# Looking through crystals of space group C2/m for a wanted Debye temperature

The task is to pick out, from 12 crystals of space group C2/m, a crystal whose Debye temperature is 372.4 K within 10.0 K. Candidates are run one after another with SevenNet-0 in SevenNet. Table of volumes per atom for the candidates, taken from earlier calculations:

```
candidate,volume per atom (Å³)
ZrHfSi4,16.6
LaScCu2O4,15.6
ScAl3Ga2N6,9.2
Al5Ni3Cu2,13.3
YSc6InN8,12.1
ZrAlW2C4,11.1
Al3InO6,11.1
Ti5Cr2N7,9.4
VMoSi4,13.3
Cu4SiSnO8,10.9
Zr4CN3,12.5
Cs2CuAuO2,29.2
```

Within crystals of space group C2/m, earlier results suggest that a larger volume per atom mostly means a lower Debye temperature. Candidates picked with that in mind. For LaScCu2O4, taken first, the calculated Debye temperature is 312.8 K. That is below the target. Moved to a smaller volume per atom with Al5Ni3Cu2, at 13.3 Å³. Result: 370.2 K. Match found: this is the crystal that was looked for. Search closed.